The target is a band gap of 2.061 eV for SiGe5N8 (Pm), with a tolerance of 0.020 eV. Runs with PBE in GPAW are made at different values of the biaxial strain in the (001) plane until it is met. No settings other than -0.8, 0, +0.8 and +1.6 % can be run.

The initial run is made at 0 % and gives 2.156 eV.

This value is too high. One run does not show which way to move, so a second run is made at +0.8 %. It gives 2.057 eV.

This meets the target of 2.061 eV within the tolerance. Two runs were needed in total.